## Looking through crystals that contain cobalt for the right net spin moment per atom

We had 10 crystals that contain cobalt and wanted one with a net spin moment per atom of 0.676 μB, give or take 0.080 μB. Each candidate took its own PBE calculation in VASP 6.6.1, one after the other.

From earlier calculations we already had the volume per atom of each candidate, listed below.

| candidate | structure | volume per atom (Å³) |
|---|---|---|
| YCo4C | P6/mmm | 12.05 |
| TiAlCoNi | P4mm | 12.77 |
| Co21Re2B6 | Fm-3m | 9.76 |
| Nb2AlCo | F-43m | 15.54 |
| Sr4Co5As5 | Cmcm | 20.33 |
| Ga3Fe4Co8Si | R-3m | 11.56 |
| LuIn4Co | P2/m | 22.83 |
| CoNi2Cu2 | R3m | 11.28 |
| Fe14CoPd | Pm-3m | 11.91 |
| Fe8Co5Ni3 | P2/m | 11.48 |

Earlier results for crystals that contain cobalt showed that those with a larger volume per atom mostly had a smaller net spin moment per atom. We used that to guide the choice.

The first candidate was Nb2AlCo, and its net spin moment per atom came out as 0.460 μB. It was too low, so we went for a crystal with a smaller volume per atom. That was TiAlCoNi, at 12.77 Å³, and it came out at 0.203 μB. Against the rule, TiAlCoNi ended up further from the target, a reminder that volume per atom was not everything. We carried on. With the result below the target, we chose Co21Re2B6, which had a smaller volume per atom at 9.76 Å³, and got 0.638 μB. This was the crystal we wanted, so we stopped there.